**Tuning the density of AlGa7Sb2P6 (Pm) by biaxial strain in the (001) plane**

We determine the biaxial strain in the (001) plane at which the density of AlGa7Sb2P6 (Pm) reaches 4.36 g/cm³, within 0.01 g/cm³, using MACE-MPA-0 calculations in MACE 0.3.16. Calculations are available only at -3, -2, -1 and 0 %.

We begin at 0 %, which gives 4.26 g/cm³.

The value so far is too low. Since stretching a crystal usually lowers its density, the next run used -1 %, which gave 4.31 g/cm³.

From the last two runs, a linear estimate puts the target at about -2.0 %. The closest available setting is -2 %, which gives 4.36 g/cm³.

The target of 4.36 g/cm³ is thus met within the tolerance, and the search stops here.